### Search over pressure for a chosen Debye temperature of MgO (rock salt)

This search sought the pressure giving MgO (rock salt) a Debye temperature of 962.97 K, within 2.00 K. All runs used PBEsol with VASP. Runs were possible only at 0, 1.5, 3 and 4.5 GPa.

A first calculation at 0 GPa returned 929.81 K. Run 1, at the end of the range, fell short of the target. The search therefore continued on the one remaining side with 3 GPa, which gave 953.44 K. The last two results, joined by a straight line, pointed to about 4.2 GPa. The nearest setting was 4.5 GPa, which gave 964.34 K. As this lay within the tolerance, the search stopped here, having used three runs.